## Setting the strain along [110] under uniaxial stress for a given volume per atom of HgRu3C (Pm-3m)

Sought is the strain along [110] under uniaxial stress at which HgRu3C (Pm-3m) has a volume per atom of 13.77 Å³ (within 0.01 Å³). Calculations with PBE in VASP are used for this. Runs may be carried out at -3, -2, -1 and 0 %, and at no other settings.

At 0 %, a value of 13.84 Å³ is found in the first run. Because stretching a crystal usually gives it more volume, a value that is too high indicates on which side the next setting should lie. The setting -1 % was taken and yielded 13.80 Å³. The linear estimate from the last two runs is about -1.8 %. At -2 %, the closest setting available, 13.75 Å³ is obtained. No available setting gives a result within the tolerance. The target of 13.77 Å³ lies between the results for the neighbouring settings -2 % and -1 %, but neither result is close enough. The closest is -2 %, with 13.75 Å³. A straight line between the two results reaches 13.77 Å³ at about -1.6 %.